The Young's modulus of crystals of space group I4/mmm that contain vanadium and the search for a target value

The question is which of 12 crystals of space group I4/mmm that contain vanadium reaches a Young's modulus of 90.54 GPa, to within 10.00 GPa. Each candidate is calculated in turn using PBEsol in the unnamed plane-wave code. The formation energy of each candidate is known from earlier calculations and is listed in the table below.

```
candidate  formation energy (eV/atom)
TiVGe                         −0.6338
V3Pd2                         −0.2203
VRh8                          −0.1785
Nb7V                           0.0241
Hf2TiVN4                      −1.6480
Ti3VC4                        −0.8288
V7Ir                          −0.2824
V8Au                          −0.0633
TaV6                           0.0168
V7Ru                          −0.1799
Nb2VCN2                       −0.9554
V2Al                          −0.1830
```

The choice was guided by earlier results for crystals of space group I4/mmm that contain vanadium, among which those with a higher formation energy mostly have a lower Young's modulus. The first candidate is V7Ru, and its Young's modulus comes out as 167.18 GPa. This is too high, so a crystal with a higher formation energy is next: Nb7V, whose formation energy is 0.0241 eV/atom. It gives 84.40 GPa. The result matches the target of 90.54 GPa within the tolerance, so this crystal is the one sought.